## Finding the biaxial strain in its plane that gives HfTeSe (single layer) a target film height

At which biaxial strain in its plane does the film height of HfTeSe (single layer) reach 3.328 Å, within 0.005 Å? I answer this with PBEsol calculations in GPAW. My calculations cover 0, +0.75, +1.5 and +3 % and nothing else.

The first run, at +1.5 %, gives 3.292 Å. That is too low, and from one run I cannot tell which way to go, so I make a second run at 0 %. It gives 3.344 Å. A linear estimate from the last two runs puts the target near +0.46 %, so I run at +0.75 %, the closest available setting. It gives 3.318 Å. None of the available settings gives a result within the tolerance. The target of 3.328 Å sits between the values for 0 % and +0.75 %, which are neighbours. Of the two, +0.75 % is closer, at 3.318 Å. Drawing a straight line between them, I estimate the target at about +0.46 %.

I collect the runs from this section in the following table, in chronological order.

| strain (%) | height (Å) |
|---|---|
| 1.5 | 3.292 |
| 0 | 3.344 |
| 0.75 | 3.318 |